Finding the biaxial strain in the (0001) plane that gives LaAl2BiO6 (R32) a chosen minimum direct gap

The aim here is to find the biaxial strain in the (0001) plane that gives LaAl2BiO6 (R32) a minimum direct gap of 3.24 eV, within 0.02 eV. All runs use r2SCAN+D3(BJ)-ATM, in the unnamed code. Runs are available only at -1, 0, +1 and +2 %.

The search starts at -1 %. This gives 3.45 eV. Too high a result at the end of the range leaves only one direction open. The first run gave such a result. The next run therefore uses +1 %. It yields 3.25 eV. This lies close enough to the target of 3.24 eV. The search stops after two runs.